**Finding the strain along [1-100] under uniaxial stress that gives MgCdGeSnO6 (R3) a chosen transverse strain**

At which strain along [1-100] under uniaxial stress does the transverse strain of MgCdGeSnO6 (R3) reach 0.6 %, within 0.1 %? PBEsol calculations in the unnamed code answer this. Only -2, -1, +1 and +2 % are available as settings for the runs.

A first run at -1 % returns 0.3 %. The current result is too low. We use the fact that a crystal that is stretched in one direction usually shrinks across it and choose -2 % as the next setting. This run gives 0.6 %. This matches the target 0.6 % within the tolerance, so no further run is needed. The search uses two runs.